Suppose we need the longitudinal speed of sound of PbSe (rock salt) to be 3.72 km/s, within 0.02 km/s. We find the pressure that achieves this by calculating with PBEsol in Quantum ESPRESSO at one setting after another. The calculations can only be run at the following settings: 0, 2, 4, 6 and 8 GPa.

The first run, at 0 GPa, gives 3.36 km/s. We started at the edge of the range of settings. That result was too low, which left only the settings on one side as candidates. Of these, 4 GPa came next, with a result of 3.60 km/s. From a linear estimate based on the last two runs, about 6.0 GPa should reach the target. The closest setting available is 6 GPa, giving 3.72 km/s. This result meets the target within the tolerance, so we stopped the search at this point.